Which of 11 crystals that contain silicon has an effective hole mass of 1.299 mₑ, within 0.060 mₑ? This was determined by calculating the effective hole mass of one candidate at a time in CP2K 2026.2 with LDA.

Earlier calculations provide band gap for all candidates, as summarised below.

| candidate | band gap (eV) |
|---|---|
| TiSi2C3 (P3m1) | 1.184 |
| MgSiAsP (I2_12_12_1) | 1.301 |
| ZrSiC2 (P3m1) | 0.632 |
| SiGe5 (P2_1) | 0.654 |
| Si5GeSn2 (P-42m) | 0.311 |
| SiC3 (P-4m2) | 1.343 |
| ScInSiGeO7 (P1) | 3.345 |
| SiSn2N4 (P2_1/m) | 1.573 |
| VGaSi2O8 (I-4m2) | 1.297 |
| Si2Ge3SnN8 (Pm) | 2.737 |
| Si5GeP8 (Cc) | 0.501 |

Previous results on crystals that contain silicon were used as a guide. For these, a larger band gap has mostly been accompanied by a larger effective hole mass.

Starting with ZrSiC2, a value of 0.516 mₑ is found. Too low a value is obtained, so the search moves to a larger band gap. SiSn2N4, at 1.573 eV, gives 1.330 mₑ. For SiSn2N4, 1.330 mₑ is obtained, close enough to 1.299 mₑ, so the search ends after two runs.